Adjustment of pressure to obtain a prescribed mean nearest-neighbour distance for La2NiSnO6 (P4/mmm)

The pressure at which the mean nearest-neighbour distance of La2NiSnO6 (P4/mmm) equals 2.0723 Å within 0.0020 Å is sought. Calculations are carried out with PBEsol in VASP. No setting other than 0, 3, 6, 9 and 12 GPa can be used in a run.

The first run is made at 0 GPa and gives 2.0999 Å. The value obtained so far is too high. Since pressure usually brings the atoms closer together, the next run is made with 6 GPa, which gives 2.0765 Å. Since the last change brought the value closer but not yet to the target, a run at 12 GPa, beyond the previous setting, is carried out and yields 2.0553 Å. The target lies between the results at 6 GPa and 12 GPa, so the next run is made at 9 GPa, between these two settings. It gives 2.0657 Å. The search is closed without a setting that meets the tolerance. For 6 GPa and 9 GPa, neighbouring settings, the results enclose the target of 2.0723 Å, but both miss it by more than allowed. 6 GPa gives the closer result, 2.0765 Å. From a linear fit through the two results, about 7.2 GPa is estimated for the target.